**Matching a chosen band gap among crystals of three elements: a worked exercise**

The task is to find, among 12 crystals of three elements, a crystal with a band gap of 1.8 eV, within 0.1 eV. The band gap is computed for one candidate after another, using LAK in VASP. The crystal structures were relaxed beforehand with PBE. The following table lists the mean atomic mass of each candidate, which is known beforehand.

```
candidate   structure  mean atomic mass (u)
TiWO4            Cmmm                    49
Ti2GeO6            C2                    29
Sr3V2O7        I4/mmm                    40
WSO6             P4mm                    39
La3Re2O10        C2/m                    63
Si5PbC6          P3m1                    35
AlH3Se3    P2_12_12_1                    38
Mn2AlP           P2_1                    42
PbTiO3         I4/mcm                    61
TaNb2N3          Immm                    68
ZnSnO3           C2/m                    46
YRu2P2         I4/mmm                    71
```

We can use a trend found in earlier results for crystals of three elements. In these crystals, the band gap is mostly smaller where the mean atomic mass is higher. That guides our choice.

The search begins with La3Re2O10, which gives 0.5 eV. The last result lies below the target. We pick TiWO4, since its mean atomic mass of 49 u is lower. Its result is 0.0 eV. The rule of thumb fails for TiWO4. Its result lies further from the target. The mean atomic mass is only a rough guide, and we continue. We are below the target. We therefore move to a lower mean atomic mass. The candidate Ti2GeO6 has 29 u and gives 4.4 eV. That value is too high. A higher mean atomic mass should help, so we try Mn2AlP (42 u). The result is 0.0 eV. The linear estimate gives a mean atomic mass of 37 u. The best match left is AlH3Se3, at 38 u. The calculation gives 2.4 eV. From the last two points, a straight line predicts a mean atomic mass of roughly 39 u. The nearest remaining crystal is WSO6, with 39 u. It yields 1.7 eV. This is within the tolerance. So this crystal is the one we were looking for.